Among 9 crystals that contain silver, one with a heat capacity at 300 K of 23.2 J/(K·mol of atoms) is wanted, to within 0.1 J/(K·mol of atoms). The heat capacity at 300 K is obtained for each candidate in turn with PET-OMAD-S, using UPET.

The table below gives the known mean atomic mass of each candidate.

```
candidate            mean atomic mass (u)
InAgO2 (P6_3/mmc)                      64
MgAlAg2 (Heusler)                      67
Al2CuAg (P2/m)                         56
Ti2Ag (I4/mmm)                         68
MgAgPdSn (F-43m)                       89
BaAgSb (P6_3/mmc)                     122
Li3Ag (Cu3Au type)                     32
Mg4NiAg3Sb4 (P-43m)                    81
InAg3 (Cu3Au type)                    110
```

Among crystals that contain silver, a higher mean atomic mass has mostly gone with a higher heat capacity at 300 K in earlier results, and the choice of candidates is guided by this. The first calculation, for BaAgSb, yields 25.3 J/(K·mol of atoms). The value is too high. A crystal with a lower mean atomic mass is taken next, Mg4NiAg3Sb4 (81 u), and gives 24.6 J/(K·mol of atoms). The result is above the target, which points to a crystal with a lower mean atomic mass. Al2CuAg, whose mean atomic mass is 56 u, gives 24.4 J/(K·mol of atoms). Since the result exceeds the target, Li3Ag is chosen next for its lower mean atomic mass of 32 u. Its value is 23.2 J/(K·mol of atoms). This is the crystal sought, as its value is close enough to 23.2 J/(K·mol of atoms).